We ask at which share of Te replaced by Se the Young's modulus of AgTe3 (Im-3m) reaches 52.01 GPa, within 0.40 GPa, and answer this with MACE-MPA-0 calculations in MACE. It should be kept in mind that the calculations were restricted to 0, 33.3, 66.7 and 100 %.

Starting at 0 %, the result is 51.21 GPa. Starting from an end setting, the search obtained a value below the target, so only settings on the opposite side remain under consideration. Of these, 66.7 % is taken next and gives 60.67 GPa. Since the results at 0 % and 66.7 % bracket the target, we try 33.3 %, which lies between them, and obtain 52.29 GPa. The target is reached at 33.3 %, where the value is 52.29 GPa.

The runs discussed so far are gathered below, arranged in the sequence in which they were performed.

| share replaced (%) | Young's modulus (GPa) |
|---|---|
| 0 | 51.21 |
| 66.7 | 60.67 |
| 33.3 | 52.29 |